This section finds the biaxial strain in the (0001) plane that gives CaCd2P2 (P-3m1) a minimum optical phonon frequency of 76.3 cm⁻¹. The tolerance is 0.4 cm⁻¹. PBEsol calculations in VASP 6.6.1 are used. Calculations can be done at -2, -1, 0, +1 and +2 % only.

First run: −1 %, giving 78.9 cm⁻¹.

The result exceeds the target. With one point the direction is unknown, so we try 0 %, which gives 76.1 cm⁻¹. This lies within the tolerance. The search stops here, after two runs.